At what biaxial strain in the (001) plane does BaPtSi3 (I4mm) reach a density of 7.533 g/cm³, within 0.020 g/cm³? Calculations with WC in Quantum ESPRESSO can answer that, as follows. Of all the settings one might want, only -4.5, -3, -1.5 and 0 % can actually be computed.

Starting at 0 %, the calculation gives 7.120 g/cm³. So far the result is too low, and because stretching a crystal usually lowers its density, the search moves to −1.5 %. That run gives 7.256 g/cm³. The linear estimate from the last two runs is about −4.6 %. The nearest setting I can use is −4.5 %, and it gives 7.531 g/cm³. That is within tolerance of the target, so the search stops here.